# Candidate search for a given density of states near the Fermi level among crystals that contain cobalt

Search among 11 crystals that contain cobalt for a density of states near the Fermi level of 0.789 states/eV per atom, within 0.020 states/eV per atom. Method: r2SCAN in the unnamed plane-wave code, one candidate per run. Geometry relaxation was done separately, with PBE.

For each candidate the mean atomic mass is known in advance:

| candidate | structure | mean atomic mass (u) |
|---|---|---|
| Co3NiPtSi5 | P4mm | 57.10 |
| Al6Co | C2/m | 31.55 |
| Fe2CoNi5 | Pmmm | 58.01 |
| Fe3CoNi2 | Pmmm | 57.31 |
| CoNiSb2 | P4mm | 90.29 |
| CoPd | C2/m | 82.68 |
| MnCo2Pd | P4mm | 69.81 |
| GaCoAgSb | Pmn2_1 | 89.57 |
| BaMnCoGe2 | Fdd2 | 79.29 |
| CoCu | WC type | 61.24 |
| Fe2CoPd | P4/mmm | 69.26 |

For crystals that contain cobalt, earlier results indicate that mean atomic masses and densities of states near the Fermi level mostly rise together. Candidates are chosen accordingly. Candidate 1, Fe2CoNi5: density of states near the Fermi level 0.410 states/eV per atom. That is too low. Next comes a crystal with a higher mean atomic mass: GaCoAgSb, at 89.57 u. It gives 0.548 states/eV per atom. Below target. CoNiSb2, whose mean atomic mass is higher at 90.29 u, gives 0.792 states/eV per atom. This crystal matches the target of 0.789 states/eV per atom. The search ends after three runs.